Which of 10 crystals of space group C2/m has a minimum direct gap of 2.2 eV, within 0.1 eV? We calculate the minimum direct gap one candidate at a time with HSE06 in VASP 6.6.1.

The table shows the formation energy of every candidate, taken from earlier calculations.

```
candidate  formation energy (eV/atom)
LaGaAu2O4                     −1.6280
Mg2HgC3N6                     −0.2702
Ba2Sn3O8                      −2.1553
Mg6Se5S                       −1.4257
Y3Sc2GaN6                     −1.5633
Ca2HgC3N6                     −0.4598
SnPb5Se6                      −0.5756
LaScAu2O4                     −2.2820
La2SeNF                       −2.6293
Ba2YTaO6                      −3.3434
```

The choice follows a trend from earlier results for crystals of space group C2/m: where the formation energy is higher, the minimum direct gap is mostly smaller.

1. The first candidate is La2SeNF, and its minimum direct gap comes out at 3.3 eV.
2. To bring the value down, we take Y3Sc2GaN6, a crystal with a higher formation energy of −1.5633 eV/atom. The result is 1.5 eV.
3. By linear estimate from the last two results, the target lies near a formation energy of −1.9779 eV/atom. The closest remaining candidate, Ba2Sn3O8 at −2.1553 eV/atom, gives 4.5 eV.
4. A linear estimate from the last two results suggests a formation energy of roughly −1.7014 eV/atom. The closest remaining candidate is LaGaAu2O4, with −1.6280 eV/atom, whose calculation yielded 2.2 eV.

With this result the crystal matches 2.2 eV, and the search stops after four runs.